The question addressed here is at which biaxial strain in its plane the film height of SnSeS (single layer) reaches 2.88 Å, within 0.01 Å. It is answered by r2SCAN+D3(BJ) calculations in GPAW. Calculations can be carried out only at 0, +1.5, +3 and +6 %.

The search begins at 0 %, where the value is 3.04 Å.

The search began at an extreme of the available settings. The value obtained there was too high, which leaves only settings on one side. Of these, +1.5 % is taken next and gives 3.00 Å.

Linear estimation from the last two results places the target near +6.0 %. The closest setting available is +6 %, where the value is 2.89 Å.

Since this is within the tolerance, the search terminates here, having required three runs.

For reference, the runs described above are tabulated below in the sequence in which they were carried out.

\begin{tabular}{lr}
\hline
strain (\%) & height (Å) \\
\hline
0 & 3.04 \\
1.5 & 3.00 \\
6 & 2.89 \\
\hline
\end{tabular}